The estimated Vickers hardness of crystals that contain carbon compared with a target value

A crystal with an estimated Vickers hardness of 27 GPa, to within 1 GPa, is to be found among 10 crystals that contain carbon. Each candidate is calculated in turn with PBEsol in CP2K. For each candidate, the mean nearest-neighbour distance had already been calculated. These values are collected in the table below.

\begin{tabular}{lrr}
\hline
candidate & structure & mean nearest-neighbour distance (Å) \\
\hline
SiC3 & P-4m2 & 1.69 \\
Si4GeC3 & P-43m & 2.00 \\
Si4Ge3C & P-43m & 2.16 \\
Si5C & P3m1 & 2.13 \\
SiC & zinc blende & 1.89 \\
GeC & zinc blende & 2.00 \\
SnC & zinc blende & 2.21 \\
GeSnC6 & P-42m & 1.77 \\
Si3SnC4 & P-43m & 1.95 \\
SiC2 & P3m1 & 1.72 \\
\hline
\end{tabular}

A trend known from earlier results for crystals that contain carbon was used: a larger mean nearest-neighbour distance mostly goes with a lower estimated Vickers hardness.

First, SiC2 is calculated, giving an estimated Vickers hardness of 31 GPa. With the result too high, GeSnC6 is taken next, as its mean nearest-neighbour distance of 1.77 Å is larger. It gives 27 GPa. The search ends with GeSnC6, which gives 27 GPa. Two runs were needed.